Among 13 crystals of space group Pmn2_1, one with a volume per atom of 11.9 Å³ (tolerance 0.8 Å³) is sought. Each candidate is calculated in turn at the PBEsol level in VASP.

The mean atomic mass of each candidate is already known and is listed below.

```
candidate,mean atomic mass (u)
ZrPtSi2,85.6
TiNiGePb,96.6
InAlSb2,96.3
NiAg2Sn,98.3
GeSnO4,42.6
CoPtSiGe,88.7
NbCo2SbS2,66.1
Li3AsO4,20.0
TiPdGe2,74.9
ZrNiSi2,51.5
ZrPdSi2,63.5
In2SbAs,106.6
InPt2As,145.0
```

The selection uses a trend from earlier results for crystals of space group Pmn2_1: where the mean atomic mass is higher, the volume per atom is mostly larger.

For In2SbAs, the first candidate, the calculated volume per atom is 31.3 Å³. The result exceeds the target. The next candidate has a lower mean atomic mass: Li3AsO4 (20.0 u), which gives 10.5 Å³. Too low. Moving to a higher mean atomic mass, the next run is GeSnO4 (mean atomic mass 42.6 u), with a result of 10.8 Å³. The result falls short of the target. The next candidate has a higher mean atomic mass: ZrNiSi2 (51.5 u), which gives 14.1 Å³. Search status: closed, no match. Expected mean atomic mass of the wanted crystal: 42.6 u to 51.5 u, as inferred from the completed runs and the search rule. Untried candidates in this interval: none. Closest result: GeSnO4, with 10.8 Å³.